Among 11 crystals of space group R-3, I searched for one with a band gap within 0.200 eV of 4.348 eV, calculating the candidates one at a time with LDA in CP2K.

I start from the volumes per atom obtained in earlier calculations, which the table below gives for each candidate.

```
candidate,volume per atom (Å³)
CaMgC2O6,10.350
ScAl3O6,9.537
La2TiZnO6,11.850
AsI3,35.067
IClO,24.207
CaMgSi2O6,10.991
ZnSnO3,11.053
Y2ScAlO6,10.856
La2ZnSnO6,12.583
Mo6SbS8,17.453
BiI3,40.421
```

I relied on a trend seen in earlier results for crystals of space group R-3: where the volume per atom is larger, the band gap mostly falls.

A first run for AsI3 gives 1.903 eV. The result lies below the target, so the next candidate was Mo6SbS8, with a smaller volume per atom of 17.453 Å³. Its result is 0.000 eV. The rule of thumb failed for Mo6SbS8, whose result moved away from the target. The volume per atom is not the only factor, so I went on with the search. Since the result is too low, the next candidate has a smaller volume per atom. I chose ScAl3O6 (9.537 Å³), which gives 5.065 eV. The linear estimate from the last two results is a volume per atom of about 10.658 Å³. Among the remaining crystals, Y2ScAlO6 with 10.856 Å³ is nearest, and its result is 4.369 eV. This crystal is the one I was looking for.